The task is to find, among 10 crystals that contain antimony, one whose minimum direct gap is 3.16 eV within 0.06 eV. Candidates are calculated one by one with LDA, using CP2K. For every candidate the formation energy is already known from earlier calculations. The table below collects these values.

```
candidate         structure  formation energy (eV/atom)
Bi2Sb2Te2Se3S            Pm                      −0.207
GeBi2Sb2Te7           P-3m1                      −0.146
Al2Ga2SbAs3              Pm                      −0.341
AlIn2SbP2             I-4m2                      −0.239
Sb2O3                 Fd-3m                      −1.320
Al2SbP                P-4m2                      −0.349
AlGaSbAs         I2_12_12_1                      −0.277
Al3GaSb4              P-43m                      −0.183
AlGa2SbP2              Imm2                      −0.314
TiCoSb         half-Heusler                      −0.688
```

For crystals that contain antimony, earlier results link a higher formation energy to a smaller minimum direct gap in most cases. The choice of the next candidate follows this rule.

1. We begin with Al2Ga2SbAs3, which gives 0.69 eV.
2. Below the target as it is, this result calls for a crystal with a lower formation energy. The choice falls on Sb2O3, with −1.320 eV/atom, which gives 3.18 eV.

The crystal sought is therefore this one, found within the tolerance of the target after two runs.